Calculations with PBE in CP2K are run on one candidate at a time to find which of 12 crystals of space group Cm has a volume per atom of 25.5 Å³, within 0.7 Å³. The table below gives the mean atomic mass of each candidate, which was already known before the search began.

```
candidate     mean atomic mass (u)
NaLiAlCoO4                    22.5
Sr2Sn2As3Cl3                  74.4
Al2In4As5P                    76.6
Si2GeSn                       61.9
Y2VAlO7                       33.4
In5Ag4Sn3                    113.5
Sr2Pb2As3Cl3                  92.1
Y3Sc2InN6                     46.3
Si4Ge7Sn3                     69.8
CoNi2RuSi8                    41.8
GaAlN2                        31.2
Ti4Nb4C5                      47.9
```

For crystals of space group Cm, earlier results show that the mean atomic mass and the volume per atom mostly rise together, with a higher mean atomic mass usually meaning a larger volume per atom. This pattern guided which candidates were tried.

1. The search starts with Al2In4As5P, whose volume per atom comes out at 27.0 Å³.
2. The result is too high. A crystal with a lower mean atomic mass is chosen next, namely Si4Ge7Sn3, with 69.8 u, and the calculation gives 25.3 Å³.

This crystal is the one that was looked for, and the search stopped here.